**Selecting from crystals with the rock-salt structure by density**

For 9 crystals with the rock-salt structure, SCAN calculations in GPAW determine the density one crystal at a time until one matches 6.80 g/cm³ within 0.20 g/cm³.

The following table gives the known mean atomic mass for all candidates.

| candidate | mean atomic mass (u) |
|---|---|
| SnS | 75.38 |
| MgO | 20.15 |
| AgBr | 93.89 |
| GeS | 52.34 |
| CaS | 36.07 |
| SiC | 20.05 |
| PbS | 119.63 |
| InAs | 94.87 |
| LiH | 3.97 |

This trend holds for crystals with the rock-salt structure in earlier results: as the mean atomic mass gets higher, the density mostly gets higher. It guides which candidate comes next.

CaS comes first and gives a density of 2.60 g/cm³. The result falls short of the target. We pick PbS, with a higher mean atomic mass of 119.63 u, and obtain 7.54 g/cm³. A linear estimate through the last two results gives a mean atomic mass of about 107.11 u for the target. InAs, at 94.87 u, comes closest among those left and yields 6.94 g/cm³. The result falls within the tolerance of the target, so this crystal is the one sought, found after three runs.